**Choice of share of As replaced by Sn for a target maximum gap near the Fermi level of As2S3 (C2/m)**

Target: a maximum gap near the Fermi level of 0.78 eV for As2S3 (C2/m), within 0.02 eV. The share of As replaced by Sn is varied, and each run is calculated with rVV10 in the unnamed code. Results can be obtained for 0, 8.33, 12.5 and 25 %, but not for intermediate or other settings.

We start at 0 % and obtain 0.88 eV. With the value of the first run too high at the extreme setting, the search can proceed in one direction only. It continues with 12.5 %, giving 0.71 eV.

A straight line through the two latest results meets the target near 7.4 %, so 8.33 % is run next. It gives 0.77 eV. This is within tolerance of the target, 0.78 eV, and the search ends after three runs.